**A target minimum direct gap among crystals that contain calcium**

This section searches 11 crystals that contain calcium for a minimum direct gap of 3.626 eV, with a tolerance of 0.100 eV. Each candidate is calculated in turn with LDA using SIESTA.

The table below lists the formation energy of every candidate, taken from earlier calculations.

```
candidate	formation energy (eV/atom)
Ca3Ga2Cl2O5 (I4/mmm)	-2.80
CaPbSe2 (R-3m)	-1.38
NaCaP (P-62m)	-0.89
Sr2CaBi2 (P-3m1)	-0.96
Ca2TeSe (P-6m2)	-1.90
Ca4Te3Se (Pm-3m)	-1.84
CaSb2O6 (P-31m)	-2.08
CaTaNO2 (P4mm)	-2.84
CaSnO3 (P4mm)	-2.42
CaHfAl2O6 (P4/mmm)	-3.46
BaCaZr2O6 (I-42m)	-3.77
```

Within crystals that contain calcium, earlier results link a higher formation energy to a smaller value of minimum direct gap in most cases. The candidates are chosen accordingly.

1. The first candidate is Ca4Te3Se, with a minimum direct gap of 1.469 eV.
2. The result lies below the target. The search therefore moves to BaCaZr2O6, whose formation energy is lower at -3.77 eV/atom, and obtains 3.712 eV.

The target of 3.626 eV is met by BaCaZr2O6 at 3.712 eV. In total, two runs were needed.